At which biaxial strain in the (0001) plane does the band gap of RbKSn2O3 (R-3m) reach 0.82 eV, within 0.01 eV? We answer this with LDA calculations in VASP 6.6.1. The choice is limited to -0.8, 0, +0.8 and +1.6 %, the only settings at which runs can be made.

The first run, at +0.8 %, gives 0.86 eV. This is above the target, but one point does not give a direction. A second run at 0 % gives 0.82 eV. That is close enough to 0.82 eV, so we stop.